Out of 9 crystals that contain phosphorus, which has an effective electron mass of 0.47 mₑ, within 0.02 mₑ? I computed candidates one after another with LDA in the unnamed code.

Here are the candidates with their band gap, taken from earlier calculations:

| candidate | structure | band gap (eV) |
|---|---|---|
| Ti2AlPt2P | R3m | 0.596 |
| Ga2AsP | R3m | 1.027 |
| Ga2In3As2P3 | Imm2 | 0.361 |
| Ga4Hg11P4Cl16 | C2/m | 2.088 |
| Al5As2P3 | R3m | 1.218 |
| AlGa3P4 | P-43m | 1.418 |
| PdAsP | Cc | 0.465 |
| Al3As2P | P3m1 | 1.249 |
| Li3PSe2S2 | Fmm2 | 2.211 |

Among crystals that contain phosphorus, those with a larger band gap have mostly had a larger effective electron mass in earlier results. That guides which candidate to try. I started with Al5As2P3. Its effective electron mass comes out as 0.31 mₑ. Too low. A larger band gap should help, so the next candidate is AlGa3P4, with a band gap of 1.418 eV. It gives 0.31 mₑ. Fell short. Next, Ga4Hg11P4Cl16, whose band gap is larger at 2.088 eV, gives 0.48 mₑ. This crystal fits, so the search stops.